## Finding the strain along [110] under uniaxial stress that gives VO2 (rutile) its wanted volume per atom

At which strain along [110] under uniaxial stress does the volume per atom of VO2 (rutile) reach 9.871 Å³, within 0.010 Å³? Calculations with HSE06 in the unnamed plane-wave code answer this. Only the settings -1, 0, +1 and +2 % are available for a run, and the search stays within them.

The search begins at 0 %, which gives 9.722 Å³. At this point the value is too low. The next run uses +2 %, because stretching a crystal usually gives it more volume, and it gives 9.872 Å³. This lies within the tolerance, so the search stops after two runs.